In this exercise we ask at which strain along [001] under uniaxial stress the volume per atom of ZrHfO4 (P2_1/c) reaches 12.800 Å³, within 0.004 Å³. We answer the question with MACE-MPA-0+D3(BJ) calculations in MACE. The set of possible settings is fixed: runs can be made at -2.25, -1.5, -0.75 and 0 %, but not at any other value.

The first calculation, at -2.25 %, yields 12.768 Å³.

Since the value is too low and stretching a crystal usually gives it more volume, there is no need to test settings on the other side. The next run, at -1.5 %, produces 12.799 Å³. That is close enough to the target of 12.800 Å³, and the search stops after two runs.